Using SevenNet-0 in SevenNet 0.13.0, we looked for the biaxial strain in the (100) plane at which the mean nearest-neighbour distance of MgSiAs2 (I-42d) comes to 2.422 Å, allowing a deviation of 0.001 Å. The available runs are restricted to -4.5, -3, -1.5 and 0 %, and intermediate settings were not computed.

At 0 %, the starting point, the result is 2.449 Å. The value so far is too high, and since stretching a crystal usually moves its atoms apart, the next run moved to -1.5 %, which gave 2.439 Å.

By a linear estimate from the last two results the target lies near -4.1 %, so the next run was at -4.5 %, the closest available, giving 2.423 Å. This is within the tolerance, which ends the search after three runs.